Calculations with PBEsol in VASP are carried out at several settings of strain along [001] under uniaxial stress in order to determine where the band gap of AlInSbP (Pmm2) reaches 0.31 eV, within 0.01 eV. The set of admissible settings is restricted to -1.2, 0, +1.2 and +2.4 %.

An initial calculation at 0 % yields 0.26 eV. As the value is too low and its dependence on the setting is not yet known, the next run is made at +2.4 %, with the result 0.16 eV. The straight line through the two latest results crosses the target at about −1.2 %. Accordingly, the next run is made at −1.2 %, the closest available setting. It gives 0.31 eV. This is sufficiently close to 0.31 eV, and the search concludes at this point.